We look for a crystal with an electronic permittivity of 5.61, within 0.07, among 12 crystals that contain sulfur, calculating one candidate after another with r2SCAN+D4 in the unnamed plane-wave code.

The minimum direct gap of every candidate is known from earlier calculations and is listed here.

```json
[
  {"candidate": "SiS2", "structure": "C222_1", "minimum direct gap (eV)": 3.1},
  {"candidate": "ZnS", "structure": "wurtzite", "minimum direct gap (eV)": 2.8},
  {"candidate": "AlCuS2", "structure": "P6_3/mmc", "minimum direct gap (eV)": 1.9},
  {"candidate": "Ga2SiS", "structure": "I-42d", "minimum direct gap (eV)": 1.9},
  {"candidate": "ZnCd2S3", "structure": "Imm2", "minimum direct gap (eV)": 1.8},
  {"candidate": "Cd4SeS3", "structure": "P-43m", "minimum direct gap (eV)": 1.4},
  {"candidate": "AlAgSiS4", "structure": "I-4", "minimum direct gap (eV)": 3.5},
  {"candidate": "LiMg2InS4", "structure": "I-42m", "minimum direct gap (eV)": 3.3},
  {"candidate": "LiAlS2", "structure": "P6_3/mmc", "minimum direct gap (eV)": 2.8},
  {"candidate": "La4TeSO4", "structure": "Cmmm", "minimum direct gap (eV)": 2.9},
  {"candidate": "Mg2InAgS4", "structure": "I-42m", "minimum direct gap (eV)": 2.3},
  {"candidate": "Zn4SeS3", "structure": "P3m1", "minimum direct gap (eV)": 2.2}
]
```

Earlier results for crystals that contain sulfur show that those with a larger minimum direct gap mostly have a lower electronic permittivity, which helps to guide the choice.

For Ga2SiS, the first crystal calculated, the electronic permittivity is 10.18.

To bring the value down, the next choice has a larger minimum direct gap: AlAgSiS4, at 3.5 eV, giving 5.01.

Joining the last two results with a straight line gives a minimum direct gap of about 3.3 eV for the target, and among the remaining crystals LiMg2InS4 (3.3 eV) lies nearest. Its result is 4.17.

Contrary to the rule of thumb, LiMg2InS4 takes us further from the target, a reminder that the minimum direct gap is not the whole story. We carry on. To bring the value up, the next choice has a smaller minimum direct gap: ZnS, at 2.8 eV, giving 5.38.

Too low, so we turn to a smaller minimum direct gap, choosing Mg2InAgS4 (2.3 eV), which gives 4.83.

The result for Mg2InAgS4 is further from the target than before, against the rule of thumb, which means the minimum direct gap does not tell the whole story. The search goes on regardless. Since the value is below the target, a crystal with a smaller minimum direct gap comes next. Zn4SeS3, whose minimum direct gap is 2.2 eV, yields 5.64.

This crystal is the one the search set out to find.